**Solution: picking one of the crystals that contain indium with a set transverse speed of sound**

Using PBEsol in the unnamed plane-wave code, candidates among 11 crystals that contain indium are calculated one by one until one has a transverse speed of sound within 0.07 km/s of 2.86 km/s.

From earlier calculations, the candidates have the mean nearest-neighbour distances shown in the table.

```
candidate	structure	mean nearest-neighbour distance (Å)
Ga2InP3	P6_3mc	2.386
InAgSeS	P3m1	2.716
ScAlIn2O6	R3	1.986
GaIn3Te2S4	Cm	2.445
Al3InBAs5	R3m	2.365
Ga3In3SbAs5	Cm	2.512
In3As2P	Cmc2_1	2.576
In2Ni3Au	P6/mmm	2.577
NbIn2SbO8	Cm	1.959
Ga3In2N5	I-4m2	2.000
Ti2In	P6_3/mmc	2.744
```

Guide for the choice: in earlier results for crystals that contain indium, the transverse speed of sound is mostly lower where the mean nearest-neighbour distance is larger.

For Ga3In3SbAs5, the first candidate, the calculation gives 2.35 km/s. Below the target: a smaller mean nearest-neighbour distance is needed, and Al3InBAs5, at 2.365 Å, gives 2.88 km/s. This is the crystal that was looked for, so the search ends here.